Searching crystals of space group R-3 for a wanted transverse speed of sound

Which of 14 crystals of space group R-3 has a transverse speed of sound of 2.422 km/s, within 0.100 km/s? We calculate the transverse speed of sound for one candidate at a time with PBEsol in VASP.

The mean nearest-neighbour distance of every candidate is already known from earlier calculations. The table below collects these values.

```
candidate  mean nearest-neighbour distance (Å)
MgTiSe3                                   2.56
PdPt3As8                                  2.45
TeSO6                                     1.70
MgGeSe3                                   2.57
YScO3                                     2.10
CaPbO3                                    2.19
ScAlO3                                    1.96
CdGeO3                                    1.96
MgSiSe3                                   2.50
MgTiS3                                    2.40
TiZnO3                                    1.90
CaTiO3                                    1.96
MgTiO3                                    1.90
KAlC2O6                                   1.49
```

The choice is guided by earlier results for crystals of space group R-3: those whose mean nearest-neighbour distance is larger mostly have a transverse speed of sound that is lower.

The search opens with MgGeSe3, and its transverse speed of sound is 2.073 km/s.

Too low, so a smaller mean nearest-neighbour distance is called for. The next choice is PdPt3As8, at 2.45 Å, and it yields 2.897 km/s.

A linear estimate from the last two results points to a mean nearest-neighbour distance near 2.52 Å. The nearest remaining candidate is MgSiSe3, at 2.50 Å, which yields 2.636 km/s.

With the result above the target, we try MgTiSe3, whose mean nearest-neighbour distance of 2.56 Å is larger. Its result is 2.398 km/s.

That makes it the crystal the search was after, and it ends after four runs.